Screening of crystals of three elements for a chosen value of the volume per atom

This search targets a volume per atom of 17.09 Å³ (within 0.40 Å³) among 13 crystals of three elements. I calculate candidates one by one with PBEsol in VASP 6.6.1. The mean atomic mass is already known for every candidate and is listed below.

\begin{tabular}{lr}
\hline
candidate & mean atomic mass (u) \\
\hline
SnPbO3 (I4/m) & 75 \\
FeNi2Mo (Pmmm) & 67 \\
HgCdTe2 (P6\_3mc) & 142 \\
LaPt2Si2 (I4/mmm) & 117 \\
Cs2PbO3 (Cmc2\_1) & 87 \\
Y2Be3As4 (P-6m2) & 56 \\
ZrNbO4 (Pmn2\_1) & 41 \\
CaZn2N2 (P-3m1) & 40 \\
MgCu7O8 (Pm) & 37 \\
Al3NiCu2 (P4/mmm) & 44 \\
Ta6AsP5 (P-62m) & 110 \\
In3SbN2 (Imm2) & 82 \\
Ti3NiSi8 (Pm-3m) & 36 \\
\hline
\end{tabular}

Since earlier results for crystals of three elements mostly pair a higher mean atomic mass with a larger volume per atom, I use the mean atomic mass to pick which candidate to try.

I begin with Ti3NiSi8 and find a volume per atom of 16.15 Å³. Too low. A crystal with a higher mean atomic mass comes next, namely ZrNbO4 at 41 u, which gives 12.25 Å³. Against expectation, ZrNbO4 moves the result away from the target. The mean atomic mass clearly does not tell the whole story. With the result below the target, I move to FeNi2Mo, whose mean atomic mass of 67 u is higher. The calculation gives 11.71 Å³. FeNi2Mo does not follow the rule of thumb, indicating that factors other than the mean atomic mass also count. Since the value is too low, the next candidate should have a higher mean atomic mass. I take Cs2PbO3 (87 u), which yields 22.16 Å³. A linear estimate from the last two points gives a mean atomic mass of about 77 u. I therefore calculate SnPbO3, with 75 u the closest remaining, and get 17.02 Å³. I therefore take this crystal as the one I was looking for, since its result meets the target within the tolerance. In total I made five runs.